We have 10 crystals of space group P-62m. We want one with a density of 9.4 g/cm³, give or take 0.3 g/cm³. Each candidate is calculated in turn with r2SCAN in the unnamed code. The candidates and their known mean atomic mass:

```
candidate,mean atomic mass (u)
TaNb5N6,60.79
InPd5,107.82
Mo2Si,73.33
Ta5NbN6,90.14
InAg5,109.03
Zr2Si,70.18
Sc2Si,39.33
Ti2Si,41.27
TiO,31.93
InCu5,72.09
```

We know something from earlier results. In crystals of space group P-62m, the density is mostly higher when the mean atomic mass is higher. The search uses this.

The first candidate is Ta5NbN6. Its density comes out as 14.1 g/cm³.

We are above the target. We pick a crystal with a lower mean atomic mass. That is TaNb5N6, with 60.79 u, and it gives 9.5 g/cm³.

That crystal meets the target of 9.4 g/cm³. The search ends after two runs.